Which of these 10 crystals that contain yttrium reaches a Debye temperature of 224.9 K, to within 20.0 K? Candidates were calculated one by one, PET-MAD-S 1.6 in UPET 0.3.1. The mean nearest-neighbour distance of each candidate is known from earlier calculations:

```
candidate          mean nearest-neighbour distance (Å)
YIn2N3 (P-3m1)                                  2.3570
YScAl4N6 (Pm)                                   1.9811
Y2Zn8InAg (Pmmm)                                2.6494
Y3ZnN (Pm-3m)                                   2.5812
LuYAgOs (F-43m)                                 2.9954
YHfC2 (R-3m)                                    2.3865
YSc3Al2N6 (Pm)                                  2.0349
Th3Y (Cu3Au type)                               3.5558
Y2ScAlN4 (P2/m)                                 2.2558
YIn3 (Cu3Au type)                               3.2618
```

Previous results for crystals that contain yttrium say that a larger mean nearest-neighbour distance mostly means a lower Debye temperature, at least within this group. The search relies on that.

I started with YHfC2. Result: 479.4 K.

The result is too high. LuYAgOs, whose mean nearest-neighbour distance is 2.9954 Å and so larger, gives 213.0 K.

This crystal meets the target within the tolerance. Total: two runs.